For AlIn3As4 (Cm), the aim was to find the strain along [100] under uniaxial stress at which the uniaxial stress came to 1.656 GPa, to within 0.200 GPa. This was done by calculations with PBE, using VASP. Only the settings -2, -1, +1 and +2 % were open to calculation.

At −2 %, the first calculation yielded −1.680 GPa. The value obtained so far was too low. Since more stretching needs more tensile stress, the next run used +1 %, which gave 0.864 GPa. By a linear estimate through the last two points, the target lay at about +1.9 %. At +2 %, the nearest setting that could be used, the result was 1.712 GPa. The result was therefore close enough to the target of 1.656 GPa, and no further runs were made.